# A hunt through crystals that contain aluminium for a given Young's modulus

This search runs through 14 crystals that contain aluminium, one SevenNet-l3i5+D3(BJ) calculation in SevenNet 0.13.0 at a time, until a Young's modulus of 345.7 GPa, within 10.0 GPa, turns up. From earlier calculations, the volume per atom of each candidate is known. The values are as follows.

| candidate | structure | volume per atom (Å³) |
|---|---|---|
| Al2CS | R3m | 15.22 |
| Al4Se3S | P3m1 | 24.15 |
| Zn3AlGaO6 | R3m | 11.00 |
| TaAlPb2O6 | P4/mmm | 12.36 |
| Sc8AlGaN10 | R-3m | 10.75 |
| Al5GaN6 | P31m | 10.58 |
| Al4BiAs3 | P3m1 | 24.85 |
| Al2CO | F-43m | 11.43 |
| Sc2AlN3 | Immm | 10.35 |
| Al4GaP5 | I-4 | 20.19 |
| LaAlCu2O4 | C2/m | 13.60 |
| AlIn2As3 | P3m1 | 26.64 |
| Al2GaIn3Se4S2 | Cm | 25.97 |
| YSc2AlO6 | P-6m2 | 12.36 |

For crystals that contain aluminium, earlier results link the two properties in opposite directions: where the volume per atom is larger, the Young's modulus is mostly lower. That pattern steers the search.

For AlIn2As3, the first candidate, the calculation returns 62.9 GPa. That is too low, so we pick a crystal with a smaller volume per atom: Sc2AlN3, with 10.35 Å³. It gives 342.2 GPa. This crystal fits the target, and the search finishes after two runs.